Calculations with PBEsol, run in VASP 6.6.1, are used to find the strain along [100] under uniaxial stress that brings the volume per atom of MgZnCd2Se4 (Amm2) to 25.81 Å³, allowing 0.02 Å³ either way. The calculations can only be run at a fixed set of settings, however: -3.6, -2.4, -1.2 and 0 %.

The opening run is made at 0 % and returns 26.15 Å³.

Because stretching a crystal usually gives it more volume, a value that is too high points towards -2.4 %. Running that setting yields 25.94 Å³.

Drawing a straight line through the two most recent results puts the target near -3.9 %. We run at -3.6 %, the closest setting on offer, and get 25.82 Å³.

The result is within the tolerance, so the search finishes after three runs.

The full sequence of calculations, as described above, is set out in the table below.

\begin{tabular}{lr}
\hline
strain (\%) & volume per atom (Å³) \\
\hline
0 & 26.15 \\
-2.4 & 25.94 \\
-3.6 & 25.82 \\
\hline
\end{tabular}